We ask at which biaxial strain in the (001) plane the strain normal to the plane of Cu2GeSe3 (Imm2) reaches 1.2 %, within 0.1 %, and answer with HSE06 calculations in the unnamed plane-wave code. Runs are available at -1, -0.5, +0.5 and +1 % and at no other setting.

A first calculation at +0.5 % gives −0.6 %. With the value too low, the study turns to the side that the physics favours, because a crystal that is stretched in a plane usually gets thinner across it. It runs −0.5 % and obtains 0.6 %. Drawing a straight line through the last two results places the target near −1.00 %. We take −1 %, the nearest setting we can use, and obtain 1.2 %. With this the search reaches 1.2 % within the tolerance and stops.